This memo tracks a search through 12 films with (11-20) faces that contain tellurium for an ionisation energy of 5.20 eV, within 0.05 eV. Each candidate is run separately with r2SCAN in GPAW. For each candidate, the band gap from earlier calculations is listed below.

| candidate | crystal structure | film | band gap (eV) |
|---|---|---|---|
| Sn3Te2Se(11-20) | P-3m1 | 8.7 Å | 0.834 |
| ZnCdTeSe(11-20) | R3m | 6.4 Å | 1.948 |
| Cd2TeS(11-20) | R3m | 8.7 Å | 1.802 |
| Ca2TeSe(11-20) | R3m | 7.1 Å | 2.677 |
| CdPbTeSe(11-20) | R3m | 8.5 Å | 1.312 |
| ZnCdHgTe3(11-20) | P3m1 | 6.7 Å | 1.620 |
| ZnCdTe2(11-20) | P3m1 | 4.4 Å | 2.873 |
| Sn3TeSe2(11-20) | P-3m1 | 8.7 Å | 0.922 |
| Cd2TeSe(11-20) | P3m1 | 6.7 Å | 2.082 |
| MgTe(11-20) | wurtzite | 13.7 Å | 3.308 |
| Zn2TeS(11-20) | R3m | 4.0 Å | 3.149 |
| MgHgTe2(11-20) | R3m | 9.2 Å | 1.697 |

Among films with (11-20) faces that contain tellurium, those with a larger band gap mostly have a higher ionisation energy as well, judging by earlier results. That shapes which candidate we try.

Our first run is on MgHgTe2(11-20), which gives 5.63 eV. Too high. Next is Sn3TeSe2(11-20), whose band gap is smaller at 0.922 eV, and it gives 4.70 eV. From the last two runs, a linear estimate suggests a band gap near 1.339 eV. CdPbTeSe(11-20) is closest among the rest at 1.312 eV, and it comes out at 5.08 eV. Linear estimate from the last two results: a band gap of about 1.435 eV. Among the candidates left, ZnCdHgTe3(11-20) is closest (1.620 eV) and gives 5.38 eV. Closing note on this search. The results so far, read together with the guiding rule, put the band gap of the wanted crystal between 1.312 eV and 1.620 eV. Among the candidates not yet tried, none has a band gap in that range. Nearest so far: 5.08 eV, for CdPbTeSe(11-20).